### The pressure at which CoNiW4 (R-3m) attains a prescribed volume per atom

We determine the pressure for which the volume per atom of CoNiW4 (R-3m) comes to 15.266 Å³, within 0.030 Å³, by a sequence of calculations with PBEsol in the unnamed plane-wave code. At settings other than 0, 3, 6 and 9 GPa, no runs could be done.

The search begins at 0 GPa, where the result is 15.463 Å³.

The current result is too high, and pressure lowers the volume per atom. This fixes the side on which the next setting is chosen. At 3 GPa the calculation gives 15.277 Å³. Since this value satisfies the tolerance, the search terminates after two runs.